What we set out to find was the thickness of a film with (10-10) faces that brought the surface energy of LiIO3 (P6_3) to 0.472 J/m² within 0.001 J/m², using PBEsol calculations in Quantum ESPRESSO 7.5. Only the settings 4.7, 9.4, 14 and 18.7 Å are admissible for the calculations.

We started at 18.7 Å and got 0.476 J/m². That first run, at the outermost setting, gave a value that was too high. Nothing lay past it, so we went the other way to 14 Å, and the result was 0.475 J/m². The last change helped but fell short, so the next run went further, at 4.7 Å, and gave 0.269 J/m². Since 4.7 Å and 14 Å bracketed the target, we ran at 9.4 Å, in between, and got 0.472 J/m². That was within the tolerance, so we stopped there.